The goal is a crystal with a volume per atom of 19.09 Å³, within 0.60 Å³. The candidates are 15 crystals of four elements. We compute them one after another with PBEsol in VASP 6.6.1. The mean atomic mass is already known for every candidate, as listed below.

| candidate | structure | mean atomic mass (u) |
|---|---|---|
| Ge4BiSb3Se10 | Pm | 92 |
| Mg2AlTlBr8 | Cmmm | 77 |
| ZrTi2GeO8 | P-4m2 | 32 |
| Li4AlAgSn2 | C2/m | 50 |
| MgSc4NiO8 | F-43m | 28 |
| Al2InBP4 | Pmm2 | 38 |
| HfTi2VSe8 | P2/m | 80 |
| Al2GaIn5Sb8 | Cm | 104 |
| TiNbCN | I-4m2 | 42 |
| AlGa6Sb4N3 | R3m | 70 |
| MnCr3GaSn | P4mm | 67 |
| InB2AsN2 | Cm | 40 |
| ZrNb2RuSi4 | Pm | 61 |
| LiLaV2O7 | I-4m2 | 33 |
| InCoAgPd3 | P3m1 | 100 |

The choice of candidates follows a trend in earlier results for crystals of four elements. There, a higher mean atomic mass mostly comes with a larger volume per atom.

The search begins with HfTi2VSe8. Its volume per atom is 20.96 Å³. Since the value is above the target, we try AlGa6Sb4N3, with a lower mean atomic mass of 70 u. This gives 20.52 Å³. A linear estimate from the last two results suggests a mean atomic mass near 38 u. The closest remaining candidate is Al2InBP4, with 38 u. Its result is 18.90 Å³. The target, 19.09 Å³, is thus met by this crystal. In total the search took three runs.